We look for the strain along the line at right angles to a shortest lattice vector under uniaxial stress that brings the band gap of GeBi2Te2S2 (single layer) to 1.200 eV (tolerance 0.008 eV), calculating with HSE06 in VASP 6.6.1. The crystal structures were relaxed beforehand with PBEsol. Runs are restricted to 0, +0.8, +1.6 and +3.2 %, and no other settings can be requested.

Starting at 0 %, the result is 1.264 eV.

+1.6 % is tried next and gives 1.205 eV. It was the only direction left, because the first run used an extreme setting and its value was too high. This matches the target of 1.200 eV within tolerance. The search stops after two runs.